### Finding the biaxial strain in the (111) plane that gives Li2Se (antifluorite) a chosen density

For Li2Se (antifluorite), we search for the biaxial strain in the (111) plane that gives a density of 3.03 g/cm³ within 0.01 g/cm³. The calculations use PBEsol in VASP. Only the settings -2, -1, 0, +1 and +2 % are open to calculation.

We start at 0 % and obtain 2.93 g/cm³. So far the result is too low, and stretching a crystal usually lowers its density. The search therefore continues with −2 % and obtains 3.03 g/cm³. With this value inside the tolerance, no further run is needed.